The question is which of 16 tin-doped crystals that contain phosphorus has a substitution energy of 0.487 eV, within 0.070 eV. The substitution energy is calculated with PBEsol in VASP 6.6.1, one candidate at a time. Previous calculations have already provided the change in volume per atom of all candidates, as shown here:

| candidate | crystal structure | defect | change in volume (%) |
|---|---|---|---|
| AlGaIn4As2P4 | C222 | Sn-doped, cell of 24 atoms | 1.747 |
| Al4As3P | R3m | Sn-doped, +3% biaxial strain in the (0001) plane, cell of 32 atoms | 0.173 |
| Ga4In2AsP5 | Cm | Sn-doped, cell of 24 atoms | 0.753 |
| In4AsP3 | R3m | Sn-doped, cell of 32 atoms | 1.019 |
| Be2SiGeP4 | I-4 | Sn-doped, cell of 32 atoms | 2.197 |
| Ga3SbAsP | P3m1 | Sn-doped, cell of 24 atoms | −0.352 |
| AlGa2AsP2 | P3m1 | Sn-doped, cell of 24 atoms | 2.069 |
| Ga2In4As5P | P3m1 | Sn-doped, cell of 36 atoms | 1.246 |
| GaIn2P3 | P3m1 | Sn-doped, cell of 24 atoms | 0.855 |
| Al4Ga2As5P | Cm | Sn-doped, cell of 36 atoms | 1.436 |
| Al3Ga2P5 | Imm2 | Sn-doped, cell of 30 atoms | 1.235 |
| Na4HgP2 | R-3m | Sn-doped, cell of 28 atoms | 3.394 |
| AlInSbP | R3m | Sn-doped, cell of 28 atoms | 1.572 |
| Al2GaP3 | C222 | Sn-doped, cell of 24 atoms | 1.808 |
| Ti2SbP | P6_3/mmc | Sn-doped, cell of 32 atoms | 0.068 |
| Ga2InAsP2 | Imm2 | Sn-doped, cell of 30 atoms | 1.486 |

Earlier results for tin-doped crystals that contain phosphorus show that those with a larger change in volume per atom mostly have a higher substitution energy. That is a useful guide when choosing the next candidate. The first candidate is Sn-doped In4AsP3, and its substitution energy comes out at 0.866 eV. That is too high, so the next candidate should have a smaller change in volume per atom: Sn-doped Al4As3P, with 0.173 %. It gives 1.375 eV. With Sn-doped Al4As3P the value went the wrong way, which shows that the change in volume per atom is not the only factor. To bring the value down, the next candidate needs a smaller change in volume per atom. That is Sn-doped Ga3SbAsP, with −0.352 %, which gives 0.426 eV. So this crystal is the one, found after three runs.